**Search among crystals that contain hafnium for a given band gap**

The question is which of 8 crystals that contain hafnium has a band gap of 2.554 eV, within 0.100 eV. The band gap is calculated with PBEsol in VASP, one candidate after the other. The following table gives the known mean nearest-neighbour distance of the candidates. All values are from earlier calculations.

| candidate | structure | mean nearest-neighbour distance (Å) |
|---|---|---|
| Hf3TiO8 | Immm | 2.008 |
| Ba2ZrHf3Sn2O12 | Cm | 2.152 |
| HfGeSe4 | I4_1/a | 2.495 |
| KLaHf2O6 | Pmm2 | 2.173 |
| Hf5NbC2N4 | P-3m1 | 2.241 |
| ScZrHf2N | Cmcm | 2.359 |
| HfCdO3 | R-3 | 2.075 |
| Ba2HfPbO6 | Fm-3m | 2.247 |

The choice follows a trend seen in earlier results for crystals that contain hafnium. When the mean nearest-neighbour distance is larger, the band gap is mostly smaller.

The first candidate is HfGeSe4. Its band gap comes out as 0.000 eV. Below the target, so we move to a smaller mean nearest-neighbour distance. Hf5NbC2N4 has 2.241 Å and gives 0.000 eV. This falls short. The next candidate, Hf3TiO8, has a smaller mean nearest-neighbour distance of 2.008 Å. Its result is 2.584 eV. This crystal meets the target of 2.554 eV. The search ends here.